Looking among crystals of space group Pmn2_1 that contain silicon for a given density

Question: which of the 12 crystals of space group Pmn2_1 that contain silicon has a density of 3.853 g/cm³, within 0.200 g/cm³? I calculate the density with LDA in VASP, one candidate at a time. The candidates with their known mean atomic mass:

```
candidate	mean atomic mass (u)
NiPtSi2	77.5
NiPdSi2	55.3
CoNiSiGe	54.6
La2SiGe	94.6
SiGeO4	27.5
CoNiSi2	43.4
NiIrSiGe	87.9
ZrVSi2	49.6
Ce2SiGe	95.2
MgAl2InSi2	41.5
CoIrSiGe	88.0
Lu2SiGe	112.7
```

In earlier results for crystals of space group Pmn2_1 that contain silicon, mean atomic masses and densities mostly rise together, a higher mean atomic mass with a higher density. That guides which candidate I try.

The first crystal I calculate is NiPdSi2, with a density of 7.046 g/cm³.

Since the value is too high, I pick MgAl2InSi2, whose mean atomic mass is lower at 41.5 u. Result: 3.776 g/cm³.

This is the crystal sought. Search finished after two runs.